# Looking for the right minimum direct gap among crystals that contain bromine

Among 9 crystals that contain bromine, we calculate the minimum direct gap of one candidate at a time with PBEsol+D3 in GPAW, looking for one within 0.1 eV of 1.5 eV. The crystal structures were relaxed beforehand with r2SCAN+D3(BJ), a different method from the one used for these values.

The table below gives the mean atomic mass, which is known for all candidates:

```
candidate               mean atomic mass (u)
K2CdBr2F2 (P4/mmm)                     55.49
BiBrO (P4/nmm)                        101.63
Cd3Br4Cl2 (P-1)                        80.86
BiBrO (Pnma)                          101.63
BiSBr (Pnma)                          106.98
ZnH10C10Br4N2 (P2_1/c)                 20.12
BiSeBr (Pnma)                         122.62
BrF3 (Cmc2_1)                          34.22
BiTeBr (Pnma)                         138.83
```

For crystals that contain bromine, earlier results show that mean atomic mass and minimum direct gap tend to move in opposite directions: a higher mean atomic mass mostly means a smaller minimum direct gap. We use this to pick the next candidate.

Our first calculation, for BiBrO (Pnma), gives 2.8 eV. The value lies above the target. A crystal with a higher mean atomic mass should help, so BiSeBr (122.62 u) is next, giving 1.5 eV. With this result, the search is over: this is the crystal we wanted, found after two runs.